Which of 11 films that contain nitrogen had an ionisation energy of 5.71 eV, within 0.10 eV? We calculated one candidate after another with PBEsol in GPAW. Values of mean nearest-neighbour distance for all candidates were already available from earlier calculations:

```
candidate      crystal structure    film  mean nearest-neighbour distance (Å)
AlN(10-10)              wurtzite  16.2 Å                               1.8625
TaNO(010)                 P2_1/c   7.5 Å                               1.9655
Ge2SiN4(010)              P2_1/m   4.6 Å                               1.7452
CdGeN2(11-20)               P3m1   4.9 Å                               1.9051
TaWN2(11-20)                P3m1   6.1 Å                               1.9657
AlB2N3(010)                   Cc   4.0 Å                               1.4781
TiSiN2O(010)                  Cc  11.6 Å                               1.7046
CsLaCdN2(100)             Cmc2_1   3.7 Å                               2.2542
YN(001)                rock salt  12.1 Å                               2.3497
CsCNO(100)                  Pnma   7.8 Å                               1.6557
KCSN(010)                   Pbcm  13.1 Å                               1.7124
```

Earlier results for films that contain nitrogen showed that those with a larger mean nearest-neighbour distance mostly had a lower ionisation energy, and this guided the choice.

We started with TaNO(010), which gave 3.22 eV. Since the result was too low, we chose AlB2N3(010), with a smaller mean nearest-neighbour distance of 1.4781 Å. It gave 5.89 eV. Too high: the next choice was CsCNO(100), whose mean nearest-neighbour distance was larger at 1.6557 Å. The result was 5.71 eV. With this result the crystal was identified, and the search was complete.